## Films with (11-20) faces: selection by ionisation energy

A search was made among 11 films with (11-20) faces for an ionisation energy of 5.429 eV, within 0.070 eV, with each candidate calculated in turn using LDA in VASP. Values of the band gap for each candidate were available from earlier calculations and are listed in the following table.

| candidate | crystal structure | film | band gap (eV) |
|---|---|---|---|
| AlB3As2P2(11-20) | R3m | 8.5 Å | 0.32 |
| ScAlO3(11-20) | R3c | 5.0 Å | 4.00 |
| BN(11-20) | wurtzite | 3.8 Å | 2.03 |
| MgZn3CdS5(11-20) | R3m | 3.8 Å | 2.51 |
| RbLaF4(11-20) | R-3m | 4.2 Å | 6.07 |
| Hg2TeS(11-20) | R3m | 8.7 Å | 0.61 |
| InAlN2(11-20) | P3m1 | 4.9 Å | 0.71 |
| SiGe3(11-20) | R3m | 12.0 Å, H-capped | 0.81 |
| Al2AsP(11-20) | P3m1 | 5.9 Å | 1.04 |
| MgSnN2(11-20) | R3m | 10.1 Å | 0.17 |
| Al3BAs4(11-20) | R3m | 9.6 Å | 0.47 |

For films with (11-20) faces, previous results indicated that the band gap and the ionisation energy mostly rose together, those with a larger band gap having a higher ionisation energy. This informed the selection.

The first candidate was MgZn3CdS5(11-20), whose ionisation energy came out as 6.280 eV. Being too high, the result led to the choice of InAlN2(11-20), a crystal with a smaller band gap of 0.71 eV, which yielded 5.389 eV. This result identified the crystal that had been sought, after two runs.